## Density of CdHg3Te2Se2 (Pm) as a function of biaxial strain in the (001) plane

This section finds the biaxial strain in the (001) plane giving CdHg3Te2Se2 (Pm) a density of 7.596 g/cm³, within 0.020 g/cm³, using Stillinger-Weber calculations in LAMMPS. Calculations are available only at -3.6, -2.4, -1.2 and 0 %.

Run 1: −3.6 %, result 7.939 g/cm³. The current value is too high. Since stretching a crystal usually lowers its density, the next setting is −2.4 %, which gives 7.827 g/cm³. A straight line through the last two runs reaches the target at about +0.1 %. The nearest available setting is 0 %, which gives 7.608 g/cm³. That lies within the tolerance, so no further runs are made.